Finding the share of Gd replaced by Y at which GdScO3 (Pnma) reaches a given density

At which share of Gd replaced by Y does GdScO3 (Pnma) have a density of 5.793 g/cm³, within 0.090 g/cm³? The calculations below, done with r2SCAN in the unnamed code, answer this. We can only run the calculations at 0, 25, 50, 75 and 100 %.

Run one, at 100 %: 4.931 g/cm³. With the first run at the limit of the range giving a value that was too low, every remaining setting lies on one side of it. Next in line was 50 %, which gave 5.794 g/cm³. The result is within the tolerance. The search is finished after two runs.